The biaxial strain in the (001) plane is to be found at which Ni3Sn2Sb2 (C2/m) has a volume per atom of 18.821 Å³, within 0.030 Å³. Calculations are done with PET-OMat-S in UPET. Only the settings -1, 0, +1 and +2 % can be used for runs.

First, -1 % is tried, giving 18.305 Å³.

So far the result is too low. It is known that stretching a crystal usually gives it more volume. The next setting was therefore +1 %, which gave 18.644 Å³.

A straight line through the last two runs reaches the target at about +2.0 %. The nearest available setting, +2 %, gives 18.829 Å³.

This is close enough to the target. The search was completed in three runs.